**Locating a crystal of specified shear modulus among crystals of three elements**

The 15 crystals of three elements considered here are calculated one at a time with SevenNet-0 in SevenNet 0.13.0, until one gives a shear modulus of 50.4 GPa within 4.0 GPa. Earlier calculations give the volume per atom of every candidate, as set out in the following table.

```
candidate,structure,volume per atom (Å³)
VFeSb,half-Heusler,16.448
In3As2P,C222_1,28.342
Mg3SeO2,P-3m1,13.029
Zn4Se3S,P-43m,22.759
GaPt2Sb,Pmn2_1,18.405
MnAl4Pt,I4/mmm,16.346
Hf2CN4,P-3m1,12.266
Al2WMo3,P2/m,15.764
CrW2O9,Cmmm,15.038
Ca6SnO8,Fm-3m,14.794
WMo7N8,Cm,10.288
ThPd2Ge2,I4/mmm,19.305
Mn3Co2Ni,P-3m1,12.367
KInRh,half-Heusler,26.525
HfMo3N4,P-3m1,10.575
```

In earlier results for crystals of three elements, those with a larger volume per atom have mostly shown a lower shear modulus. The search makes use of this. For MnAl4Pt, the first candidate, the shear modulus comes out at 33.3 GPa. With the result below the target, Mg3SeO2 follows, having a volume per atom of 13.029 Å³, which is smaller. Its result is 52.8 GPa. The target is met by Mg3SeO2, at 52.8 GPa, after two runs.